### How to screen crystals of three elements for a target band gap

Using RPBE in PySCF 2.15.1, we will calculate the band gap of 10 crystals of three elements one by one until we find one at 1.678 eV, allowing a deviation of 0.080 eV. As a preparation step, all crystal structures were relaxed with LDA. We already know the mean atomic mass of all candidates. It is listed below.

```
candidate       mean atomic mass (u)
ZnSiAs2 (P3m1)                    61
Pb3TeS2 (Cmcm)                   136
AlGaO3 (R3c)                      29
BiSeI (Pnma)                     138
CdSiAs2 (P3m1)                    73
Al2GaP3 (P3m1)                    36
SrTiO3 (P4mm)                     37
Al2SbP3 (P3m1)                    45
Al2InP3 (P3m1)                    44
SiSnAs2 (P3m1)                    74
```

Since earlier results for crystals of three elements show that a higher mean atomic mass mostly comes with a smaller band gap, the mean atomic mass gives us a hint about where to look.

The first candidate is AlGaO3, and its band gap comes out as 4.290 eV. That is too high, so next is a crystal with a higher mean atomic mass: SiSnAs2, at 74 u. It gives 0.000 eV. Using a straight line through the two latest results, the estimate is a mean atomic mass of about 56 u. Of the candidates left, ZnSiAs2 (61 u) is closest, and its result is 0.000 eV. Because the result is too low, we choose Al2GaP3, whose mean atomic mass of 36 u is lower. Its result is 1.662 eV. This crystal matches the target, which ends the search after four runs.